Minimum direct gap among crystals of space group I-4

Using LDA in VASP, we calculate the minimum direct gap of 10 crystals of space group I-4 one by one until we find a minimum direct gap of 2.70 eV within 0.20 eV.

As a guide we use the mean atomic mass, known for all candidates and listed below.

| candidate | mean atomic mass (u) |
|---|---|
| ZnAg2SiSe4 | 78.1 |
| Mg2SiSnN4 | 31.4 |
| Zr5SiN8 | 42.6 |
| ZnAlInS4 | 47.9 |
| Ge5SnN8 | 42.4 |
| BeSeO4 | 25.3 |
| ZnAlBS4 | 33.1 |
| BeSO4 | 17.5 |
| In2HgTe4 | 134.4 |
| BeTeO4 | 33.4 |

What we know from crystals of space group I-4 is that a higher mean atomic mass tends to come with a smaller minimum direct gap. The choice of candidates follows from this.

The first calculation, for Ge5SnN8, gives 1.64 eV. As the value falls short of the target, the next candidate is chosen with a lower mean atomic mass. This is BeSeO4 (25.3 u), which yields 4.60 eV. Drawing a straight line through the last two results, we expect the target at a mean atomic mass of roughly 36.3 u. We take BeTeO4 (33.4 u) and obtain 2.79 eV. So this is the crystal we were looking for.